Which of the 11 crystals of space group I4_1/amd that contain oxygen has an elastic constant C12 of 19.66 GPa, within 4.00 GPa? To answer this, candidates were calculated one after another with MACE-MPA-0 in MACE. For reference, the previously calculated formation energy of each candidate is given in the table.

| candidate | formation energy (eV/atom) |
|---|---|
| BaLi2O2 | -2.005 |
| ScSbO4 | -2.261 |
| ZrO2 | -3.508 |
| TaAlO4 | -3.005 |
| CaZnO2 | -2.240 |
| TaGaO4 | -2.505 |
| ThSiO4 | -3.541 |
| NaReO4 | -1.950 |
| TiO2 | -3.209 |
| TaBO4 | -2.854 |
| NaLaO2 | -2.832 |

The selection relied on a trend seen in earlier results for crystals of space group I4_1/amd that contain oxygen, in which a higher formation energy usually accompanies a lower elastic constant C12. We began with TaGaO4, for which the elastic constant C12 was calculated to be 96.09 GPa. To lower the value, a candidate with a higher formation energy was selected. NaReO4, with -1.950 eV/atom, gave 8.52 GPa. A straight line through the last two results places the target at a formation energy of about -2.021 eV/atom. Of the remaining candidates, BaLi2O2 (-2.005 eV/atom) comes closest, and it gave 17.62 GPa. This crystal thus satisfies the target of 19.66 GPa and concludes the search.